Our target is a minimum direct gap of 4.045 eV for YAl4GaN6 (Cm), within 0.030 eV. We vary the biaxial strain in the (100) plane and calculate each setting with HSE06@PBE in GPAW 26.7.0. The calculations start from crystal structures that PBEsol has already relaxed. Runs are available at 0, +1.5, +3 and +4.5 % and at no other setting, so the answer must be one of these.

A first calculation at 0 % gives 4.265 eV. Our first choice is the setting at one end of the range, and the result is too high. Only one side is left to search. We continue with +1.5 %, which gives 4.059 eV. The result matches 4.045 eV within the tolerance, which ends the search.